Finding the biaxial strain in the (001) plane that gives Cs2PtCl6 (Fm-3m) the wanted minimum direct gap

We look for the biaxial strain in the (001) plane at which Cs2PtCl6 (Fm-3m) has a minimum direct gap of 3.393 eV, within 0.008 eV, and run HSE06@PBE calculations in GPAW 26.7.0 to find it. A relaxation with PBEsol provides the crystal structures for these calculations. We can run the calculations only at -1.5, -0.75, 0, +0.75 and +1.5 %.

Our first run uses +1.5 % and returns 3.414 eV.

We begin at the edge of the range and get a value that is too high. This leaves one direction open, so we continue with +0.75 % and obtain 3.412 eV.

Since the last step helps but is too small, we go on to 0 % and obtain 3.410 eV.

We keep going the same way and try −0.75 %, which gives 3.371 eV.

Between −0.75 % and 0 % there is no further setting to try, and neither result falls within the tolerance of the target. The best we have is 0 %, which gives 3.410 eV. Interpolating linearly, 3.393 eV would lie at about −0.33 %.